This page tracks a search through 11 crystals that contain tantalum for a minimum direct gap of 4.09 eV within 0.10 eV, with each candidate calculated separately in the unnamed plane-wave code at the r2SCAN level. From previous calculations we already know the formation energy of each candidate. These values are listed here.

\begin{tabular}{lrr}
\hline
candidate & structure & formation energy (eV/atom) \\
\hline
Ta2NbVO10 & Pm & -2.8568 \\
K2TaNbO6 & Fm-3m & -2.8470 \\
Ba2TaBiO6 & Amm2 & -2.6475 \\
TaNbBi2O10 & Pm & -1.7860 \\
Sr2TaGaO6 & I4/m & -3.0522 \\
K2TaVO6 & Fm-3m & -2.6094 \\
NaLaTa2O7 & I-4m2 & -3.1794 \\
ScTaO4 & Pnc2 & -3.4697 \\
LaTaO4 & I-4m2 & -3.3558 \\
TaAsP4O10 & Pc & -1.7667 \\
Li2TaNbO6 & P4/mmm & -2.6946 \\
\hline
\end{tabular}

Earlier results for crystals that contain tantalum show that those with a higher formation energy mostly have a smaller minimum direct gap, and this guides which candidate to try next. The first candidate is TaNbBi2O10, and its minimum direct gap comes out as 0.95 eV. Because the result is too low, we choose NaLaTa2O7 next, whose formation energy of -3.1794 eV/atom is lower. Its value is 3.10 eV. Below target. A candidate with a lower formation energy is taken: ScTaO4, formation energy = -3.4697 eV/atom, giving 4.15 eV. This crystal meets the tolerance, and the search closes after three runs.